### A screen of crystals that contain aluminium for a chosen minimum direct gap

This search looks among 12 crystals that contain aluminium for one whose minimum direct gap equals 3.305 eV, within 0.100 eV. Candidates are calculated one after the other with AM05 in VASP. Before these calculations, the structures had been relaxed with a different method, PBEsol. The mean atomic mass of each candidate is already known and is listed below.

<table>
<tr><th>candidate</th><th>structure</th><th>mean atomic mass (u)</th></tr>
<tr><td>AlInB2P4</td><td>Amm2</td><td>35.9</td></tr>
<tr><td>YAlO3</td><td>P6_3/mmc</td><td>32.8</td></tr>
<tr><td>Sc2AlBN4</td><td>Cm</td><td>23.0</td></tr>
<tr><td>ScAlInN3</td><td>P3m1</td><td>38.1</td></tr>
<tr><td>Al2SnO5</td><td>Cmcm</td><td>31.6</td></tr>
<tr><td>AlInCu2O4</td><td>C2/m</td><td>41.6</td></tr>
<tr><td>Al2InN3</td><td>P6_3mc</td><td>35.1</td></tr>
<tr><td>Al2BN3</td><td>P6_3mc</td><td>17.8</td></tr>
<tr><td>ScAlGa4In2Se12</td><td>P1</td><td>76.4</td></tr>
<tr><td>ScAlGa4In2O12</td><td>P1</td><td>38.6</td></tr>
<tr><td>LaYAl2O6</td><td>R32</td><td>37.8</td></tr>
<tr><td>AlGa2In3P6</td><td>C2</td><td>58.1</td></tr>
</table>

For crystals that contain aluminium, earlier results indicate that the minimum direct gap is mostly smaller where the mean atomic mass is higher. The search uses this to decide which candidate to try.

The search begins with AlInB2P4, which gives 0.333 eV. The result is below the target. The search therefore moves to a crystal with a lower mean atomic mass, Sc2AlBN4 (23.0 u), which gives 2.450 eV. The last two results, joined by a straight line, meet the target at a mean atomic mass of about 17.8 u. Of the remaining crystals, Al2BN3 (17.8 u) is closest. It gives 4.596 eV. With the results at hand and the rule that steered the search, a suitable crystal would have a mean atomic mass somewhere between 17.8 u and 23.0 u. Among the candidates not yet tried, none lies in that range, and the search is closed after three runs. For reference, the closest value found was 2.450 eV, obtained for Sc2AlBN4.